## Search among crystals of space group P3m1 that contain carbon for a given density of states near the Fermi level

Which of 10 crystals of space group P3m1 that contain carbon has a density of states near the Fermi level of 0.20 states/eV per atom, within 0.03 states/eV per atom? We calculate the density of states near the Fermi level for one candidate at a time with r2SCAN in GPAW. Before these calculations, all structures had been relaxed with PBE. The mean atomic mass is already known for each candidate:

| candidate | mean atomic mass (u) |
|---|---|
| Si5C | 25.41 |
| Si3Ge2PbC2 | 57.59 |
| TaVC | 81.30 |
| TaWCO | 98.20 |
| Ge2C | 52.42 |
| HfSi3Ge2C2 | 54.00 |
| VWCO | 65.70 |
| Si6GeC | 31.64 |
| NbWCO | 76.19 |
| HfMoCN | 75.11 |

For crystals of space group P3m1 that contain carbon, earlier results link the two properties. Those with a higher mean atomic mass mostly have a higher density of states near the Fermi level. The next candidate is chosen on this basis.

The search begins with Si6GeC, which gives 0.08 states/eV per atom. This falls short. The next candidate, Ge2C, has a higher mean atomic mass of 52.42 u. Its result is 0.21 states/eV per atom. This crystal meets the target of 0.20 states/eV per atom. The search ends here.